Which crystal, of 14 crystals that contain aluminium, reaches a Young's modulus of 89.07 GPa, within 9.00 GPa? Candidates are calculated singly with PET-OMAD-S in UPET 0.3.1.

The table lists the volume per atom of each candidate, taken from earlier calculations.

<table>
<tr><th>candidate</th><th>structure</th><th>volume per atom (Å³)</th></tr>
<tr><td>Sc3AlN4</td><td>I4/mmm</td><td>10.52</td></tr>
<tr><td>Ti4Al3Si</td><td>Cmmm</td><td>15.26</td></tr>
<tr><td>AlCuW</td><td>Imma</td><td>13.23</td></tr>
<tr><td>V2Al</td><td>I4/mmm</td><td>13.86</td></tr>
<tr><td>GaAlSb2</td><td>Pmc2_1</td><td>28.82</td></tr>
<tr><td>AlIn6As2P5</td><td>I4mm</td><td>20.84</td></tr>
<tr><td>Y2Sc2AlN5</td><td>R3m</td><td>11.80</td></tr>
<tr><td>Al2In4AsP5</td><td>Pm</td><td>24.02</td></tr>
<tr><td>V2AlC</td><td>R-3m</td><td>11.80</td></tr>
<tr><td>Al2Ga3InP6</td><td>P1</td><td>21.04</td></tr>
<tr><td>Al2Ga2Sb3P</td><td>Amm2</td><td>26.48</td></tr>
<tr><td>Al2Ga3BP6</td><td>Cm</td><td>18.51</td></tr>
<tr><td>ZnAlSbTe</td><td>R3m</td><td>28.57</td></tr>
<tr><td>Sc2Al3Ga3N8</td><td>Pm</td><td>11.71</td></tr>
</table>

Among crystals that contain aluminium, a larger volume per atom has mostly gone with a lower Young's modulus in earlier results. The choice follows this trend.

First: AlCuW. Result: 260.80 GPa.

Too high. Next comes Al2In4AsP5, with a larger volume per atom of 24.02 Å³. Result: 82.85 GPa.

This is the crystal that was looked for, so the search ends.